Calculations with PBE in ABINIT 10.8.3 were run to find the thickness of a film with (111) faces that brings the surface energy of AgSn2 (fluorite) to 0.45 J/m², within 0.01 J/m². Calculations can only be run at 3.9, 7.9, 11.8 and 15.7 Å.

A first run at 7.9 Å results in 0.37 J/m². With the value below the target and only one run so far, a second run at 11.8 Å is needed. It yields 0.41 J/m². The last step went the right way but not far enough, so the next run is at 15.7 Å, further on. It gives 0.45 J/m². This lies within the tolerance, and the search ends here.